### A screen of crystals that contain strontium by effective hole mass

The goal was to find, among 10 crystals that contain strontium, a crystal with an effective hole mass of 2.114 mₑ, give or take 0.070 mₑ. Candidates were calculated one by one with WC in SIESTA. All crystal structures had been relaxed beforehand using r2SCAN. The band gap of the candidates had been calculated before, and the values appear in the table below.

\begin{tabular}{lr}
\hline
candidate & band gap (eV) \\
\hline
Ba2SrSi6N2O12 (P3) & 4.77 \\
Sr2Si (Pnma) & 0.33 \\
BaSrHf2O6 (Fm-3m) & 3.55 \\
Sr3P4 (Fdd2) & 0.81 \\
BaSr2Si6N2O12 (P-3) & 4.80 \\
SrWO4 (I4\_1/a) & 4.30 \\
Sr2Ge (Pnma) & 0.39 \\
SrTiAl2O6 (P4/mmm) & 0.39 \\
Sr3HfTiO7 (I4mm) & 1.83 \\
Sr3As4 (Fdd2) & 0.61 \\
\hline
\end{tabular}

Previous calculations on crystals that contain strontium had shown a tendency for the effective hole mass to be larger when the band gap was larger. That tendency guided which candidate came next.

The search began with Sr3HfTiO7, which gave 1.397 mₑ. Since the value was below the target, BaSrHf2O6 was tried next, with a larger band gap of 3.55 eV. The result was 1.192 mₑ. With BaSrHf2O6, the result drifted away from the target, showing that the band gap was not the whole story. The search carried on. With the result too low, the next pick was BaSr2Si6N2O12, whose band gap was larger at 4.80 eV. It gave 2.071 mₑ. This was the crystal in question, since its value lay within the tolerance of the target.